Screening crystals of space group Pmn2_1 for a specified minimum direct gap

The question in this section is which of 9 crystals of space group Pmn2_1 has a minimum direct gap of 2.2 eV, to within 0.1 eV. The minimum direct gap was calculated one candidate at a time with PBE0@PBE in GPAW. Before these calculations, the structures were relaxed using a different method, PBE. The mean atomic mass of each candidate is already known and is listed in the table below.

```
candidate  mean atomic mass (u)
AlHO2                     15.00
Li2AlAgN2                 29.46
In2SeS                    85.17
GaHO2                     25.68
ZnGeO2                    42.50
Si3Ge                     39.22
SrCaH4                    21.96
InHO2                     36.96
LiAgF2                    38.20
```

Earlier results for crystals of space group Pmn2_1 show that those with a higher mean atomic mass mostly have a smaller minimum direct gap, and this was used to guide the choice of candidates.

The first candidate is Si3Ge, and its minimum direct gap comes out as 1.6 eV. The value is below the target, so the next candidate has a lower mean atomic mass. This is Li2AlAgN2 (29.46 u), which gives 2.2 eV. This is close enough to 2.2 eV to meet the tolerance, so this crystal is the one that was wanted.